# A wanted minimum direct gap for MgSe (wurtzite), reached by changing the thickness of a film with (10-10) faces

This search looks for the thickness of a film with (10-10) faces that gives MgSe (wurtzite) a minimum direct gap of 2.718 eV, within 0.030 eV. All runs use PBEsol in VASP 6.6.1. The choice is limited to 3.7, 7.3, 11 and 14.6 Å. Runs at other settings are not possible.

The search starts at 11 Å, which gives 2.589 eV.

Below target. With one point the trend is unknown, so 7.3 Å is tried next. Result: 2.724 eV.

This is within the tolerance. The search ends here.